The following runs, performed with mBJ in VASP, seek the biaxial strain in the (10-10) plane that brings the band gap of SiO2 (P6_222) to 7.91 eV, with a tolerance of 0.02 eV. The calculations start from structures that had already been relaxed at the PBEsol level. Calculations are available only at the following settings: -2.4, -1.2, 0, +1.2 and +2.4 %.

A first calculation at 0 % returns 8.23 eV. Being too high, this value calls for a second run, since the direction cannot be inferred from one point. At −1.2 % the result is 8.30 eV. The direction of the last step was wrong. A run on the opposite side, at +1.2 %, gives 8.10 eV. A linear estimate based on the last two results places the target near +3.5 %. The closest setting that can be used is +2.4 %, and it yields 7.91 eV. This is close enough to the target of 7.91 eV to satisfy the tolerance. The search therefore ends, having required four runs.